Among 12 crystals that contain tin, one with an elastic constant C44 of 264 GPa, within 5 GPa, is sought. Calculations use GFN1-xTB in tblite, one candidate per run. The volume per atom of each candidate is known from earlier calculations and is listed below.

| candidate | structure | volume per atom (Å³) |
|---|---|---|
| SiSn4 | R-3m | 31.409 |
| Si3SnC4 | P-43m | 11.698 |
| Si6GeSn5 | P3m1 | 26.490 |
| Ge7Sn5 | P3 | 27.420 |
| Ge7Sn | P-43m | 25.175 |
| SiGeSn3 | R3m | 29.064 |
| Si2Sn | I4_1/amd | 25.013 |
| Si4Ge3Sn5 | P3m1 | 27.127 |
| GeSnC14 | P-4m2 | 7.307 |
| Si4Ge7Sn3 | R3m | 25.113 |
| SiGe6Sn3 | R3m | 26.437 |
| Si3Ge2Sn3 | R3m | 26.450 |

Earlier results for crystals that contain tin show that those with a larger volume per atom mostly have a lower elastic constant C44. This guides the choice of the next candidate.

First run: Si6GeSn5, giving 18 GPa. The value is too low. GeSnC14, whose volume per atom is smaller at 7.307 Å³, gives 264 GPa. This is close enough to 264 GPa. The crystal sought has been found after two runs.